**Searching among crystals of space group P4mm that contain platinum for a chosen Debye temperature**

The task is to find which of 12 crystals of space group P4mm that contain platinum has a Debye temperature of 420.26 K, give or take 6.00 K. Each candidate is calculated in turn with MACE-MPA-0, using MACE. Here is the volume per atom for each candidate, as found in earlier calculations.

```
candidate	volume per atom (Å³)
Al2CoPt3	14.0
FeNi2Pt	12.6
MnFeNiPt	13.5
Ti3Ta2CuPt4	15.6
MnFeNi9Pt	11.6
CoCuPtMo9	14.9
FeCo3Ni3Pt	11.8
Fe2Ni3Pt3	13.2
Mn2FeNi4Pt	12.1
Fe3CoNiPt	12.5
CoCu2Pt	12.8
Al3NiPtRu	13.4
```

Among crystals of space group P4mm that contain platinum, a larger volume per atom has mostly gone together with a lower Debye temperature in earlier results, and the search makes use of this. The calculation for CoCu2Pt, the first candidate, gives 344.27 K. This is too low, so the next candidate should have a smaller volume per atom: MnFeNi9Pt, with 11.6 Å³. It gives 457.18 K. Following a straight line through the latest pair of results gives a volume per atom of about 12.0 Å³. At 12.1 Å³, Mn2FeNi4Pt is the closest candidate left, and it gives 418.18 K. With this, the target of 420.26 K is met within the tolerance, and the search among the crystals is over.